We seek the strain along [11-20] under uniaxial stress that brings the volume per atom of ZrTiSeS3 (P3m1) to 21.66 Å³, within 0.02 Å³, using r2SCAN+D3(BJ) calculations in VASP. The admissible settings are -1, 0, +1 and +2 %, and no others.

Run 1 (0 %): 21.52 Å³. The value is too low. Given that stretching a crystal usually gives it more volume, the appropriate next setting is +2 %. The run with +2 % gives 21.78 Å³. By a straight line through the last two points, the target lies at about +1.1 %. Next run at +1 %, the nearest possible setting, gives 21.66 Å³. The target is 21.66 Å³, and this result is within the tolerance. Total: three runs.